Consider Ge (diamond). Calculations with PET-OMAD-S in UPET are used to find the share of Ge replaced by Si at which its Young's modulus equals 115 GPa, to within 2 GPa. The setting cannot be varied freely here, because results can be obtained at 0, 12.5, 50, 87.5 and 100 % and at no other values.

The first run, at 12.5 %, gives 102 GPa. Because the value is too low and one point fixes no direction, we take a second point at 0 %, where we find 98 GPa. Drawing a straight line through the last two results, we expect the target near 53 %. We therefore run at 50 %, the closest setting available, and obtain 116 GPa. This falls within the tolerance, and with it the search ends after three runs in all.